The goal is an in-plane stress of -0.96 GPa, within 0.20 GPa, for In4SeSO4 (P-6m2). The setting to adjust is the biaxial strain in the (0001) plane, and each run uses AM05 in SIESTA 5.4.2. The settings that can be run are -1, -0.5, +0.5 and +1 %, and nothing in between.

The first run, at +1 %, gives 1.80 GPa. So far the result is too high, and it is known that more stretching needs more tensile stress. The search therefore continues with +0.5 % and obtains 0.92 GPa. Taking a straight line through the last two points, the target falls at about -0.57 %. Running at the nearest setting, -0.5 %, gives -0.99 GPa. Since this is within the tolerance, no further runs are needed. In total the search took three runs.